The question here is the biaxial strain in its plane at which the work function of ZrSnTe2Se2 (single layer) comes to 5.610 eV, within 0.010 eV. It is answered by calculations with MS2 in GPAW 26.7.0. The crystal structures had been relaxed beforehand with PBE. Calculations can be done at -1.2, 0, +1.2 and +2.4 % and at no other setting.

At -1.2 %, the first run gives 5.511 eV.

A value that is too low at the outermost setting leaves a single direction open. The search therefore continues with 0 % and obtains 5.606 eV. The result lies close enough to 5.610 eV, so the search stops after two runs.